Crystals of three elements: screening by bulk modulus

The aim is to find, among 11 crystals of three elements, one with a bulk modulus of 140 GPa (tolerance 9 GPa). Candidates are calculated one by one using MACE-MPA-0 in MACE 0.3.16. The candidates and their mean nearest-neighbour distances, as obtained in earlier calculations, are as follows:

```
candidate  structure  mean nearest-neighbour distance (Å)
Fe3Ni3Sn2      P-6m2                                2.538
Ni2BC           Pmma                                1.838
Ir4Si3Ge          R3                                2.496
In2Ni3Bi2       C2/m                                2.656
ZrNb3O8         Pmmm                                2.055
NaGa2Cd      Heusler                                3.041
Ni8PtRu3        C2/m                                2.547
MnCdTe2        P-3m1                                2.962
TiGeO4          Cmmm                                1.931
MnFe2Co         R-3m                                2.485
TiNbSi4         C2/m                                2.501
```

Earlier results for crystals of three elements show that those with a larger mean nearest-neighbour distance mostly have a lower bulk modulus, and this guided the choice of candidates.

First candidate: In2Ni3Bi2, 62 GPa. As the result falls short of the target, the next candidate has a smaller mean nearest-neighbour distance. MnFe2Co (2.485 Å) yields 136 GPa. MnFe2Co gives 136 GPa and so meets the target. In all, two runs were needed.